To identify which of 10 crystals of space group C2/m that contain tellurium has a volume per atom of 33.42 Å³ within 0.20 Å³, we compute the volume per atom of individual candidates sequentially with rev-vdW-DF2 in VASP 6.6.1. Known values of mean atomic mass for the candidates are given below.

```
candidate,mean atomic mass (u)
Hf2TaNbTe8,137.64
Bi2TeSe2,140.70
CrPTe3,93.15
TiMoTe4,109.04
MnBiTe3,129.34
MnAsTe3,102.53
Pt2TeSeS2,110.14
GeSnBi4Te8,146.29
MnSbTe3,111.90
Bi2Te2O,137.83
```

Earlier results for crystals of space group C2/m that contain tellurium show that those with a higher mean atomic mass mostly also have a larger volume per atom. This tendency guides the choice of candidates.

The first candidate is Pt2TeSeS2, with a calculated volume per atom of 21.26 Å³. The result being too low, the search proceeds to Bi2TeSe2, whose mean atomic mass of 140.70 u is higher. It returns 30.99 Å³. The value lies below the target. The next candidate, GeSnBi4Te8, has a higher mean atomic mass of 146.29 u and gives 33.32 Å³. This crystal is therefore the one sought, and the search ends after three runs.